The question is this. At which strain along [0001] under uniaxial stress does the volume per atom of Si3Ge3N8 (P-6) reach 11.445 Å³, within 0.010 Å³? We answer it with calculations using PBE in VASP 6.6.1. The available settings are limited to -2, -1, 0, +1 and +2 %. Other settings cannot be computed.

We start at 0 %. The result is 11.597 Å³. Here the result is too high. Since stretching a crystal usually gives it more volume, we can tell where to look rather than guess. The next run uses −1 %, and it yields 11.524 Å³.

A straight line through the last two runs reaches the target at about −2.1 %. The nearest available setting is −2 %, which gives 11.450 Å³. That is close enough to 11.445 Å³, and we can stop here.